Target: a maximum zone-centre phonon frequency without LO shift of 324 cm⁻¹ for CaF2 (fluorite), with a tolerance of 1 cm⁻¹. The setting to vary is the strain along [111] under uniaxial stress, and the calculations use PBEsol in VASP. Only the settings -2.25, -1.5, -0.75 and 0 % are available, so the search is limited to these values.

The first run, at 0 %, gives 320 cm⁻¹.

The value from the first run, made at the extreme setting, is too low. With only one direction left, we take −1.5 % next. The result is 325 cm⁻¹.

The value lies within the tolerance of the target, so no further runs are needed.

Interpolation between the runs puts the exact value of 324 cm⁻¹ at roughly −1.200 %.